## Strain along [001] under uniaxial stress and the band gap of Al3As2P (I-4m2)

The aim of this series of runs is to find the strain along [001] under uniaxial stress at which the band gap of Al3As2P (I-4m2) reaches 1.352 eV, within 0.007 eV. Each run is a PBE calculation in Quantum ESPRESSO. Because runs are possible only at 0, +1.2, +2.4 and +3.6 %, any setting outside this list lies beyond what the data set can address.

A first calculation at 0 % returns 1.489 eV. The search began at one end of the settings, where the result turned out too high. Only one direction was left open after that, and the following run, at +1.2 %, gave 1.442 eV. Drawing a straight line through the two most recent results puts the target at about +3.5 %. The closest setting that can be used is +3.6 %, which gives 1.351 eV. That result lies close enough to the target of 1.352 eV, and no further runs were needed.